For Ta2O5 (Pbam), the biaxial strain in the (001) plane was sought at which the electronic permittivity equalled 4.062 to within 0.010. All runs used PBEsol in VASP 6.6.1. No runs could be made outside the settings -3, -2, -1 and 0 %.

A first calculation at 0 % returned 3.998. The search started from an end setting, where the value was found to be too low. This left settings on one side only. −2 % followed and yielded 4.134.

A straight-line estimate through the last two results gave roughly −0.9 %. Rounded to the nearest available setting, −1 %, this yielded 4.064. This was within the tolerance, and the search ended after three runs.